The question here is at which strain along [11-20] under uniaxial stress the uniaxial stress of AlGa2N3 (P3m1) comes to 3.90 GPa, to within 0.70 GPa. Calculations with PET-MAD-S 1.6+D3(BJ) in UPET are used to find it. Calculations can be run only at the settings -2.4, -1.2, +1.2 and +2.4 %.

We begin at -2.4 %, which gives -7.89 GPa.

We know that more stretching needs more tensile stress. With the current value too low, this points to +1.2 % as the next setting, and the run there gives 3.60 GPa. This value is close enough to the target, so the search is finished.